Which biaxial strain in the (10-10) plane gives ZnO (wurtzite) a mean nearest-neighbour distance of 1.938 Å, to within 0.001 Å? LDA runs in CP2K 2026.2 settle this. The accessible settings are limited to -3, -2, -1 and 0 %.

The search starts at -1 %, which gives 1.949 Å. -3 % is chosen next, because the value is too high and stretching a crystal usually moves its atoms apart. It gives 1.938 Å. This lies within the tolerance of the target, so no further run is needed. Total: two runs.